## Searching films with (100) faces for a wanted minimum direct gap

Goal: a minimum direct gap of 1.51 eV, within 0.10 eV, among 14 films with (100) faces. The minimum direct gap comes from PBE calculations in CP2K, one candidate at a time.

The following table shows the mean nearest-neighbour distance of the candidates, as obtained in earlier calculations.

| candidate | crystal structure | film | mean nearest-neighbour distance (Å) |
|---|---|---|---|
| ZrSe2(100) | Pca2_1 | 13.3 Å | 2.61 |
| Al3AsP2(100) | – | 8 Å, As at the surface | 2.36 |
| TiO2(100) | rutile | 11.6 Å | 1.89 |
| SiO2(100) | P4_12_12 | 7.5 Å | 1.63 |
| ScGaO3(100) | C2/m | 6.3 Å | 1.91 |
| HfO2(100) | I4_1/amd | 4.0 Å | 1.96 |
| SrAgSeF(100) | P4/nmm | 6.3 Å | 2.54 |
| CaTa2O6(100) | P4_2/mnm | 4.9 Å | 1.91 |
| ZrSiO4(100) | I-4m2 | 7.4 Å | 1.81 |
| Al6SbAsP4(100) | – | 8 Å, Sb at the surface | 2.37 |
| Cd2HgTe2Se(100) | I-4m2 | 4.6 Å | 2.72 |
| TaSi2BiO8(100) | I-4m2 | 6.9 Å | 1.73 |
| ZrO2(100) | P4_2/mnm | 9.8 Å | 2.02 |
| CaHfTeO2(100) | I4mm | 3.8 Å | 2.21 |

The choice is guided by earlier results for films with (100) faces. In these, crystals with a larger mean nearest-neighbour distance mostly have a smaller minimum direct gap. The first candidate is ZrSe2(100), and its minimum direct gap comes out as 1.04 eV. The result is below the target. I turn to a crystal with a smaller mean nearest-neighbour distance, SrAgSeF(100) (2.54 Å), which gives 0.53 eV. The result for SrAgSeF(100) moved away from the target, against the rule of thumb, so mean nearest-neighbour distance is not all that matters. The search continues. Since the value is too low, a smaller mean nearest-neighbour distance is needed. Al3AsP2(100) has 2.36 Å and gives 1.66 eV. A straight line through the last two results puts the target at a mean nearest-neighbour distance of about 2.38 Å. Of those left, Al6SbAsP4(100) comes nearest (2.37 Å). It gives 1.55 eV. This is the crystal that was looked for, so the search ends here.